### Picking from crystals of space group C2/m that contain nickel by mean nearest-neighbour distance

Target mean nearest-neighbour distance: 2.4679 Å, within 0.0100 Å. Candidates: 9 crystals of space group C2/m that contain nickel. Calculated one by one, PBE, GPAW. Known mean atomic mass for each candidate:

| candidate | mean atomic mass (u) |
|---|---|
| Co2NiSn2S2 | 68 |
| NiPdTe4 | 113 |
| CoNiSi4 | 38 |
| V2NiS4 | 41 |
| Ni3Se4 | 70 |
| Fe3Ni2Pt | 80 |
| NiBi2 | 159 |
| CoNiRu2Si8 | 45 |
| BaNi2As2 | 81 |

We pick using a trend seen before in crystals of space group C2/m that contain nickel. Those with a higher mean atomic mass mostly have a larger mean nearest-neighbour distance. The trend is not assumed beyond crystals of space group C2/m that contain nickel.

First calculation, NiPdTe4: 2.6225 Å.

Too high. Next comes Ni3Se4, whose mean atomic mass is lower at 70 u. Its result is 2.4272 Å.

Linear estimate: mean atomic mass near 79 u. Nearest remaining candidate is Fe3Ni2Pt, at 80 u. Got 2.5342 Å.

End of search. Going by the results and the rule used, the mean atomic mass we want is between 70 u and 80 u. No candidate left to try is in that window. Nearest so far: Ni3Se4 (2.4272 Å).